Here 13 crystals that contain sulfur are checked one at a time for a minimum direct gap of 0.366 eV, to within 0.040 eV, using PBEsol in VASP. The geometries used here had been relaxed with PBE first. For guidance, here is the known mean atomic mass of each candidate.

```
candidate            mean atomic mass (u)
PbS (rock salt)                    119.63
LiScS2 (R-3m)                       29.00
CdZnS2 (R3m)                        60.48
Ba2ScTaS6 (R-3)                     69.29
Hf2S3O (P2_1)                       78.19
CdPbTeS (R3m)                      119.82
InHgAsS3 (Cc)                       81.09
NaLi4Ag3S4 (P-43m)                  41.88
LiNbS2 (P6_3/mmc)                   40.99
Ga4Au4TeSe6S (Amm2)                106.27
Ga4GeS8 (C2/m)                      46.77
AuBS2 (I-42d)                       67.97
BaTiH2S2 (Pmm2)                     41.89
```

For crystals that contain sulfur, the mean atomic mass and the minimum direct gap have mostly moved in opposite directions in earlier results. So we pick candidates with that in mind. The first candidate is CdZnS2. Its minimum direct gap comes out at 1.155 eV. That is above the target. A crystal with a higher mean atomic mass should help, so Ga4Au4TeSe6S (106.27 u) is next, giving 0.593 eV. Since the result is too high, we turn to PbS, which has a higher mean atomic mass (119.63 u). It gives 0.391 eV. That fits the target of 0.366 eV. The crystal is found after three runs.